Target: a density of 4.978 g/cm³ for CaCuO2 (P4/mmm), within 0.010 g/cm³. The setting to vary is the biaxial strain in the (001) plane. All runs use LDA in GPAW. Settings are fixed in advance. They are 0, +1.2, +2.4 and +3.6 %, and runs are possible at these only.

First run: at 0 %, the value is 5.074 g/cm³.

The value so far is too high. It is known that stretching a crystal usually lowers its density. The next setting is therefore +1.2 %. It gives 4.977 g/cm³. This is within the tolerance. The search ends.